Among 10 crystals that contain titanium, which one comes to a formation energy of -3.13 eV/atom, within 0.10 eV/atom? To find out, PBE calculations are run in GPAW, one crystal at a time.

Each candidate's mean atomic mass is known beforehand:

| candidate | structure | mean atomic mass (u) |
|---|---|---|
| HfTiN | Pmn2_1 | 80.1 |
| Ti2TaCo8W | R3m | 77.7 |
| TiTaMo2 | P2/m | 105.2 |
| HfTi2C3 | P-3m1 | 51.7 |
| TiNbO4 | P2_1/c | 34.1 |
| CeTi2Sn2Sb | P4mm | 99.2 |
| ZrHfTi2O8 | Pm | 41.1 |
| ZrTiO4 | I4_1/a | 33.8 |
| TiGeSn2Se8 | P-4 | 82.5 |
| TiCoNiSi3 | R3m | 41.6 |

In previous results for crystals that contain titanium, the formation energy is mostly higher when the mean atomic mass is higher. That trend guides which candidate to try.

We start with TiNbO4. Its formation energy comes out as -2.59 eV/atom. Since the value lies above the target, we take ZrTiO4, whose mean atomic mass is lower at 33.8 u. Its result is -3.21 eV/atom. Since this lies within the tolerance, the search ends with this crystal.